To locate the strain along [1-100] under uniaxial stress giving a minimum direct gap of 3.425 eV (within 0.005 eV) for LiNbO3 (R3c), a series of LDA calculations was run in SIESTA. Prior to these calculations, the structures were relaxed with r2SCAN. The grid of settings comprised -3, -2, -1 and 0 % only.

A first calculation was made at 0 % and gave 3.517 eV. The starting run was made at the end of the available range, and its value was too high. Only settings on one side were left, and -2 % was tried next. It gave 3.443 eV. The last step had moved in the right direction but not far enough, so the next run was made further on, at -3 %. It gave 3.422 eV. With this result inside the tolerance, the search ended.